**Screening crystals that contain arsenic by estimated Vickers hardness**

The runs below search 10 crystals that contain arsenic for one with an estimated Vickers hardness of 6.11 GPa, within 0.09 GPa. Candidates are taken in turn, and each is calculated with PBEsol in VASP.

Values of the mean nearest-neighbour distance for all candidates, taken from earlier calculations, appear in the following table.

```
candidate,structure,mean nearest-neighbour distance (Å)
Al8Sb4As3P,I-4m2,2.51
Ga4As3P,Amm2,2.40
GaIn2As3,P3m1,2.54
Al3In2As5,R3m,2.49
Ga2AsP,P-4m2,2.39
Al3SbAsP,P3m1,2.45
AlGaB2As4,P-42m,2.21
Al8As7P,Pmm2,2.44
Al4SbAs2P,Cm,2.44
In2BAs2P,I-4m2,2.36
```

For crystals that contain arsenic, earlier results show that the mean nearest-neighbour distance and the estimated Vickers hardness mostly move in opposite directions, with a larger mean nearest-neighbour distance usually meaning a lower estimated Vickers hardness. This pattern guided which candidates were tried.

The first candidate is Al3SbAsP, which gives 5.49 GPa. To bring the value up, the search turns to Ga4As3P, which has a smaller mean nearest-neighbour distance of 2.40 Å. Its result is 6.87 GPa. That result is too high, so the next candidate is a crystal with a larger mean nearest-neighbour distance: Al8As7P, whose mean nearest-neighbour distance is 2.44 Å. It gives 6.08 GPa. With 6.08 GPa, Al8As7P meets the target of 6.11 GPa after three runs.